Among 9 crystals that contain lead, we look for a maximum instantaneous d-shell moment of 1.427 μB within 0.060 μB, computing each candidate with PBEsol+DMFT in w2dynamics. Before these calculations, we relax the crystal structures with r2SCAN. The calculations assume a paramagnet at 600 K.

The table below lists the maximum lasting d-shell moment of each candidate from earlier calculations.

| candidate | max. lasting moment of a d shell (μB) |
|---|---|
| In3Ru2Pb (Fmmm) | 0.11 |
| NiPbO2 (Cmcm) | 1.76 |
| Mn3Pb (P4mm) | 3.68 |
| FeCo2Pb (Heusler) | 2.68 |
| VPb2O4 (I4/mmm) | 0.71 |
| InRuPb (Imma) | 0.14 |
| InFe6Pb5 (Imm2) | 2.04 |
| Ni3Pb (Cu3Au type) | 0.10 |
| Ti2Pb2O5 (P4/mmm) | 0.11 |

Among crystals that contain lead, a larger maximum lasting d-shell moment mostly goes with a larger maximum instantaneous d-shell moment, according to earlier results. We use this to pick the next candidate. The search opens with Ti2Pb2O5. Its maximum instantaneous d-shell moment is 1.240 μB. To raise the result, we pick InRuPb, whose maximum lasting d-shell moment is larger at 0.14 μB. The calculation gives 1.467 μB. The value meets the target of 1.427 μB within the tolerance, so this crystal is the one we want.